This problem asks for the thickness of a film with (11-20) faces that brings the electron affinity of Ca2Zn2SeS3 (P3m1) to 2.917 eV, within 0.007 eV. Each run is a PBE calculation in Quantum ESPRESSO 7.5. A run may be performed at each of the settings 4.2, 6.3, 8.3 and 10.4 Å, but at no other setting.

The initial calculation at 10.4 Å yields 2.781 eV. The first run, at the extreme setting, gave a value that was too low, which leaves only one direction open. The run at 8.3 Å comes next and yields 2.798 eV. The change was in the right direction but too small. Moving further, to 6.3 Å, gives 2.816 eV. The last step was in the right direction but not large enough, and the next run, at 4.2 Å, gives 2.915 eV. This result is acceptable within the tolerance, which ends the search.